In this example we search for a value of the biaxial strain in the (0001) plane. At that value, the density of Ti4ZnSnN2 (P-6m2) should be 6.430 g/cm³, give or take 0.008 g/cm³. We use LDA in VASP for every run. Only the following settings can be chosen for a run: -1, -0.5, 0, +0.5 and +1 %.

We begin at -0.5 %. The first run gives 6.452 g/cm³. The current value is too high. Here the physics helps, since stretching a crystal usually lowers its density. The next setting is therefore 0 %. It gives 6.413 g/cm³. We are left with two neighbouring settings, -0.5 % and 0 %. Their results enclose the target, 6.430 g/cm³. Still, neither is close enough. The best we have is 0 %, which gives 6.413 g/cm³. A linear estimate puts the target at about -0.22 %.